The task was to find a crystal with a Young's modulus of 132.4 GPa, within 5.0 GPa, among 12 crystals that contain indium. Calculations used WC in SIESTA, one crystal after another. The table shows the volume per atom of the candidates, as found in earlier calculations.

| candidate | structure | volume per atom (Å³) |
|---|---|---|
| ScInN2 | P4/mmm | 12.1 |
| InSb | wurtzite | 35.2 |
| Al2InF9 | P-3m1 | 13.9 |
| InP | wurtzite | 25.9 |
| InN | zinc blende | 15.9 |
| GaInN2 | P-4m2 | 13.6 |
| Al3InP4 | P-43m | 21.9 |
| In2S3 | R-3c | 22.4 |
| AgInTe2 | I-42d | 33.7 |
| ScInCu2O4 | P-3m1 | 13.2 |
| GaInP2 | P-4m2 | 23.1 |
| In3Pb | Cmmm | 27.3 |

Among crystals that contain indium, a larger volume per atom had mostly gone with a lower Young's modulus in earlier results. We used this to choose.

The search began with InSb, which gave 51.4 GPa. The value fell short, so we moved to a smaller volume per atom. InP, at 25.9 Å³, gave 81.3 GPa. The result was below the target. We chose Al3InP4, whose volume per atom was smaller at 21.9 Å³. It gave 105.6 GPa. Fitting a straight line to the last two results gave a volume per atom of about 17.5 Å³. The next run was on InN, with 15.9 Å³. The value was 127.0 GPa. A straight line through the last two results put the target at a volume per atom of about 14.4 Å³. Of the crystals left, Al2InF9 came nearest, with 13.9 Å³. It gave 131.3 GPa. The crystal matched the target. We stopped here.